### Identification of a crystal with a prescribed Young's modulus among crystals that contain oxygen

To identify which of 14 crystals that contain oxygen reaches a Young's modulus of 197.91 GPa within 10.00 GPa, the Young's modulus is calculated candidate by candidate with r2SCAN as implemented in the unnamed plane-wave code. Values of the volume per atom are available from earlier calculations for all candidates and are collected in the table below.

```
candidate             volume per atom (Å³)
GeO2 (I-42d)                        16.010
MgZnO2 (R-3m)                        9.504
NbInPb2O6 (Amm2)                    14.530
Sr3Cu2PbO6 (P-1)                    14.616
ZrHf2Si4SnO16 (Immm)                10.110
Si3SnO8 (P2/m)                       8.788
WO (Pm-3m)                          11.625
TiO2 (C2/m)                         11.892
ScInO3 (R3c)                        12.228
Ca2AlRuO6 (Fm-3m)                   10.860
In2CdO4 (spinel)                    13.909
Sr3Ti2RuO9 (P-3m1)                  11.976
Ca2CrWO8 (I-4m2)                    14.335
Ga3InO6 (R3)                        10.347
```

Earlier results indicate that, within crystals that contain oxygen, the Young's modulus mostly falls as the volume per atom rises: those with a larger volume per atom have a lower Young's modulus. The search was directed on this basis. For MgZnO2, the first crystal calculated, the Young's modulus comes out as 234.97 GPa. This result is too high, so a crystal with a larger volume per atom is taken next: ZrHf2Si4SnO16, with a volume per atom of 10.110 Å³. It gives 350.96 GPa. Contrary to expectation, the calculation of ZrHf2Si4SnO16 moves the result away from the target. The volume per atom is thus not all that counts, and the search is continued. To lower the result, a crystal with a larger volume per atom is selected: In2CdO4 (13.909 Å³). Its calculation yields 128.79 GPa. A linear estimate from the two most recent results suggests a volume per atom of roughly 12.727 Å³. The closest candidate left is ScInO3, at 12.228 Å³, which yields 200.48 GPa. This crystal meets the target within the tolerance and is thus the one being looked for.